# MgAlInO4 (R3m): finding the pressure that gives the wanted volume per atom

Here we look for a pressure that brings the volume per atom of MgAlInO4 (R3m) to 11.415 Å³. The tolerance is 0.020 Å³. The runs use PBE in ABINIT 10.8.3. Only a fixed set of settings can be run: 0, 1.5, 3 and 4.5 GPa.

We start at 0 GPa. The result is 11.521 Å³. With the value too high, we look to what we know: pressure lowers the volume per atom. This points to 1.5 GPa, which gives 11.413 Å³. Good, that is within the tolerance. No more runs are needed.